Runs with HSE06+D3(BJ)-ATM in the unnamed code are used to locate the strain along [11-20] under uniaxial stress at which the band gap of AlGaIn2O6 (P-6m2) equals 3.81 eV, within 0.01 eV. Geometries come from an earlier relaxation with LDA. Settings that can be run are limited to -3, -1.5, 0, +1.5 and +3 %.

Starting at 0 %, the result is 3.77 eV. Below target. To find the direction, a second run at +3 %: 3.67 eV. The last two runs, joined by a straight line, put the target near -1.2 %. At -1.5 %, the nearest setting, the result is 3.79 eV. Not yet far enough. Continuing in the same direction to -3 % gives 3.81 eV. The target was 3.81 eV, and this result is within tolerance. Done.